In this example we ask which of 12 tungsten vacancies has a defect formation energy of 5.8 eV, within 0.2 eV. The defect formation energy is calculated for one candidate at a time, using PBE in GPAW.

For each candidate, the outward shift of the neighbours is known from earlier calculations and is shown below.

| candidate | crystal structure | defect | mean outward shift of neighbours (Å) |
|---|---|---|---|
| NbW2Mo2 | I4mm | W vacancy (14-fold site), cell of 24 atoms | -0.02 |
| WGe2 | I4/mmm | W vacancy, cell of 26 atoms | -0.02 |
| W3MoSi8 | Pmmm | W vacancy (site 1 of 2), cell of 23 atoms | -0.06 |
| WSiGe | I4mm | W vacancy, −1% biaxial strain in the (001) plane, cell of 26 atoms | -0.03 |
| WSiC2 | P6_3mc | W vacancy, cell of 31 atoms | 0.17 |
| W2Mo3C5 | P-6m2 | W vacancy, cell of 39 atoms | 0.09 |
| WB2 | P6_3/mmc | W vacancy, cell of 47 atoms | -0.05 |
| WSeS | – | W vacancy, sheet, cell of 35 atoms | 0.03 |
| W3Si4Ge2 | Fmm2 | W vacancy (next to 2 Ge and 8 Si), cell of 26 atoms | -0.03 |
| W2MoSi6 | C222 | W vacancy, cell of 35 atoms | -0.08 |
| Hf3WC4 | R-3m | W vacancy, cell of 31 atoms | 0.07 |
| W2MoS6 | – | W vacancy (site 2 of 2), sheet, cell of 26 atoms | 0.03 |

Within tungsten vacancies, earlier results show that the defect formation energy is mostly higher when the outward shift of the neighbours is larger. This observation guides the choice that follows.

To begin with, we calculate the W vacancy in NbW2Mo2 and find a defect formation energy of 3.4 eV. The result falls short of the target. Following the rule of thumb, we move to a larger outward shift of the neighbours and calculate the W vacancy in Hf3WC4, whose outward shift of the neighbours is 0.07 Å. The result is 4.4 eV. The result lies below the target. We therefore turn to the W vacancy in W2Mo3C5, which has a larger outward shift of the neighbours of 0.09 Å, and obtain 5.8 eV. Its value matches the target of 5.8 eV within the tolerance, so this crystal is the one we sought.